Using PET-MAD-S 1.6 in UPET 0.3.1, candidates from 9 crystals with the fluorite structure that contain oxygen are calculated in turn to find a volume per atom of 10.88 Å³, within 0.10 Å³. For guidance, the known mean atomic mass of all candidates:

```json
[
  {"candidate": "TiO2", "mean atomic mass (u)": 26.62},
  {"candidate": "PO2", "mean atomic mass (u)": 20.99},
  {"candidate": "BiO2", "mean atomic mass (u)": 80.33},
  {"candidate": "GeO2", "mean atomic mass (u)": 34.88},
  {"candidate": "SiO2", "mean atomic mass (u)": 20.03},
  {"candidate": "ZrO2", "mean atomic mass (u)": 41.07},
  {"candidate": "SbO2", "mean atomic mass (u)": 51.25},
  {"candidate": "SnO2", "mean atomic mass (u)": 50.24},
  {"candidate": "HfO2", "mean atomic mass (u)": 70.16}
]
```

For crystals with the fluorite structure that contain oxygen, earlier calculations found a larger volume per atom mostly where the mean atomic mass is higher. The next candidate is picked on that basis.

A first calculation for TiO2 gives 9.21 Å³. That is below the target, so the next candidate should have a higher mean atomic mass: SnO2, whose mean atomic mass is 50.24 u. It gives 10.90 Å³. Found after two runs: this crystal is within the tolerance of the target value.